The question here is at which share of In replaced by Ga the lattice parameter a of In2SbAs (P-4m2) reaches 4.4131 Å, within 0.0200 Å. We answer it with r2SCAN calculations in the unnamed plane-wave code. Runs can only be done at the following settings: 0, 25, 50, 75 and 100 %.

The first result, at 100 %, is 4.1729 Å. With the first run at one end of the range and its value too low, the remaining choices all lie on one side. Running 50 % gives 4.3161 Å. A straight line through the last two runs reaches the target at about 16 %. The nearest available setting is 25 %, which gives 4.4025 Å. The target of 4.4131 Å is met within the tolerance, and the search ends here.

The table below collects every run from this page, in the order they were made.

| share replaced (%) | a (Å) |
|---|---|
| 100 | 4.1729 |
| 50 | 4.3161 |
| 25 | 4.4025 |